The question is which biaxial strain in the (001) plane gives Ag5BrCl4 (C2/m) a volume per atom of 20.39 Å³, to within 0.03 Å³, and it is answered by PBEsol calculations in VASP 6.6.1. Here the available settings are -3, -1.5, 0, +1.5 and +3 %, and results exist for no others.

Starting at 0 %, the result is 20.71 Å³. We know that stretching a crystal usually gives it more volume. With the value so far too high, this tells us to continue with -1.5 %, and that run yields 20.55 Å³. A linear estimate based on the last two runs gives about -3.0 %. The nearest possible setting, -3 %, yields 20.38 Å³. Since this lies within the tolerance of the target value, we stop here, having made three runs in total.